# Locating a given minimum direct gap among crystals of space group Immm

The question considered is which of 8 crystals of space group Immm reaches a minimum direct gap of 0.32 eV, with a tolerance of 0.05 eV. The minimum direct gap is computed candidate by candidate, with PBEsol in VASP. All calculations start from structures previously relaxed with PBE. The following table gives the known mean atomic mass for all candidates.

```
candidate  mean atomic mass (u)
Sc3Al2N5                     26
Pb3Se2S                     135
YIn2N3                       60
Li2PdO2                      30
Pb3TeSe2                    151
Sc4InN5                      36
Lu2YN3                       80
Mg2ZnO3                      27
```

Among crystals of space group Immm, a higher mean atomic mass has mostly gone with a smaller minimum direct gap in earlier results, and the search uses this as a guide.

1. For Li2PdO2, the first crystal calculated, the minimum direct gap is 1.62 eV.
2. The value is above the target. Next comes a crystal with a higher mean atomic mass: Lu2YN3, at 80 u. Its result is 0.63 eV.
3. As the result exceeds the target, the next candidate should have a higher mean atomic mass. Pb3Se2S, with 135 u, yields 0.35 eV.

The search therefore ends with this crystal, having required three runs in total.